We want to find which of 12 crystals that contain selenium has a minimum direct gap of 0.429 eV, within 0.040 eV. We calculate the minimum direct gap for one candidate at a time with LDA in CP2K 2026.2. For the geometry, we rely on a prior relaxation with r2SCAN. For every candidate, the mean atomic mass is already known. The table shows these values.

```
candidate           mean atomic mass (u)
K3SeO4F (I4/mcm)                    31.0
CaMg2ZnCd2Se6 (Cm)                  71.1
YInTeSe (Ima2)                     102.6
Zn5SeS4 (Imm2)                      53.4
Cd5SeS4 (R3m)                       76.9
Ge2TeSe (Cm)                        88.0
Cd5Te4Se (I-4)                     115.1
Zn5Se2S3 (I-4m2)                    58.1
Cd5PbSe4S2 (Cm)                     95.8
Zn6TeSe3S2 (Pm)                     68.4
TlAgSe (Pnma)                      130.4
MgZn3CdSe5 (Imm2)                   72.8
```

Earlier results show a trend for crystals that contain selenium. When their mean atomic mass is higher, their minimum direct gap is mostly smaller, so I let this guide the choice.

The search opens with CaMg2ZnCd2Se6, which gives 1.230 eV. To bring the result down, we look for a crystal with a higher mean atomic mass. Cd5PbSe4S2, at 95.8 u, gives 1.111 eV. Since the last value is too high, the next candidate is Cd5Te4Se, with a higher mean atomic mass of 115.1 u. We obtain 0.425 eV. That is close enough to 0.429 eV, and the search ends with this crystal.